The aim was to identify, among 11 crystals of three elements, a crystal whose formation energy is -0.97 eV/atom to within 0.09 eV/atom, with each candidate calculated in turn by PBE in VASP 6.6.1.

The table below gives the known mean atomic mass for all candidates.

| candidate | structure | mean atomic mass (u) |
|---|---|---|
| Sc2Ga10Co3 | P4/mbm | 64.3 |
| CoSbO3 | R3 | 45.7 |
| MgCdTe2 | Cm | 98.0 |
| AlBiO3 | I4/mcm | 56.8 |
| AlInBi2 | P3m1 | 139.9 |
| MoSn3S8 | R-3m | 59.0 |
| Pr6Ni6P17 | I-43m | 59.5 |
| Li8TaO6 | R-3 | 22.2 |
| CuAuSn2 | C2/m | 124.5 |
| MnTlNi2 | Heusler | 94.2 |
| MnAg2Sn | Heusler | 97.3 |

The choice among the candidates is guided by earlier results for crystals of three elements, in which a higher mean atomic mass mostly came with a higher formation energy.

For the first candidate, MoSn3S8, the calculation gives -0.35 eV/atom.

With the result above the target, we turned to Li8TaO6, whose mean atomic mass of 22.2 u is lower, and found -2.03 eV/atom.

On a linear estimate, the target should be met at a mean atomic mass near 45.4 u. CoSbO3, with a mean atomic mass of 45.7 u, is the nearest of the remaining crystals and gives -1.01 eV/atom.

With this result, the search has found the crystal it was looking for, after three runs.